For NbAu2 (P6/mmm), the biaxial strain in the (0001) plane that gives a density of 15.32 g/cm³ within 0.04 g/cm³ is determined with PET-OMAD-S, using UPET. Runs are restricted to 0, +1, +2 and +3 %.

A first run is made at 0 % and gives 16.05 g/cm³.

The value obtained so far is too high. Since stretching a crystal usually lowers its density, +2 % was run next, and 15.58 g/cm³ was obtained.

A straight-line estimate through the last two points gives about +3.1 %. The nearest available setting is +3 %, and it yields 15.35 g/cm³.

The tolerance is met, and the search is concluded after three runs.